Search over biaxial strain in the (001) plane for SrHF (half-Heusler). Target mean nearest-neighbour distance: 2.5118 Å ± 0.0020 Å. Method LAK, program VASP 6.6.1. Runs are possible only at -1.5, -0.75, 0, +0.75 and +1.5 %.

The starting run, at 0 %, yields 2.5273 Å.
As stretching a crystal usually moves its atoms apart, a value that is too high calls for a step toward -0.75 %. That run gives 2.5191 Å.
The last two runs put the target at about -1.42 % on a straight line. The closest setting, -1.5 %, gives 2.5111 Å.
That meets the target of 2.5118 Å within tolerance. Search closed after three runs.